### Tuning the lattice parameter c of Sb3AsTe3Se3 (Cm) by varying the pressure

Which pressure brings the lattice parameter c of Sb3AsTe3Se3 (Cm) to 9.17 Å within 0.04 Å? PBE+D3(BJ) runs in VASP 6.6.1 decide it. Runs are possible only at 0, 2, 4 and 6 GPa.

Start at 0 GPa, giving 9.82 Å. Value too high. Because pressure usually shortens the lattice parameters, the search moves to 4 GPa. Result: 9.16 Å. This lies within tolerance. No further runs are needed.